# The ionisation energy of GaAs (wurtzite) as a function of thickness of a film with (10-10) faces

At which thickness of a film with (10-10) faces does the ionisation energy of GaAs (wurtzite) come to 6.03 eV, within 0.02 eV? I answered this with PBE0@PBE calculations in GPAW 26.7.0. All structures come from an earlier relaxation with PBEsol, and I used them as they were. The available settings are 3.5, 6.9, 10.4 and 13.9 Å. No runs are possible between or beyond these values.

The search began at 6.9 Å, with a result of 5.67 eV. The value is too low, and one run alone does not show the direction. A second run at 13.9 Å gave 5.57 eV. Wrong direction. On the other side, at 3.5 Å, I got 6.03 eV. Since this lies within the tolerance, no further runs were needed. The search took three runs in total.